Target: a minimum direct gap of 2.19 eV, within 0.02 eV, for ZnS (zinc blende). Setting varied: pressure. Method: LDA in CP2K. The accessible settings are limited to 0, 2.5, 5, 7.5 and 10 GPa.

Starting at 0 GPa, the value is 2.06 eV. An extreme setting was tried first and returned a value below the target. The search continues on the one side left, with 5 GPa, which gives 2.30 eV.

Drawing a straight line through the last two points puts the target near 2.7 GPa. At 2.5 GPa, the nearest available setting, the value is 2.19 eV. This is within the tolerance, so the search ends.